## Finding the biaxial strain in the (001) plane that gives Mo4Te3Se5 (Pm) the wanted density

The question here is what biaxial strain in the (001) plane brings the density of Mo4Te3Se5 (Pm) to 7.16 g/cm³, to within 0.01 g/cm³. Calculations with r2SCAN+D3(BJ)-ATM in the unnamed code answer it. Calculations were possible at -1.5, -1, -0.5 and 0 %, and at no other settings.

First run at 0 %: 7.06 g/cm³.

Stretching a crystal usually lowers its density. Given that the value is too low, -1 % is the sensible next setting, and it gives 7.16 g/cm³. Close enough to the target of 7.16 g/cm³. Done after two runs.